Which of 9 crystals that contain nitrogen has a band gap of 1.246 eV, within 0.090 eV? The band gap is calculated with HSE06@PBE in GPAW 26.7.0, one candidate at a time. The calculations start from structures that had been relaxed beforehand with PBEsol. The candidates are listed below together with their known mean atomic masses.

```
candidate   structure  mean atomic mass (u)
Al4GaInN6          P1                 31.38
GaAlN2          I-42d                 31.18
Zn3TeN4        Pmn2_1                 47.47
GaInN2         Pmc2_1                 53.14
ZrHfW2N4O4         P1                 63.12
YAl4InN6           Cm                 32.97
Ca3BiN          Pm-3m                 68.64
HfSiGeN4           Cc                 47.89
ZrSi2N4            Pm                 29.06
```

Since earlier results for crystals that contain nitrogen show that those with a higher mean atomic mass mostly have a smaller band gap, the mean atomic mass of each candidate offered a guide to where its band gap would lie.

For the first candidate, ZrHfW2N4O4, the calculated band gap is 1.977 eV. This is above the target, and Ca3BiN is chosen next for its higher mean atomic mass of 68.64 u. It yields 1.250 eV. With this, the search has found the crystal it was looking for after two runs.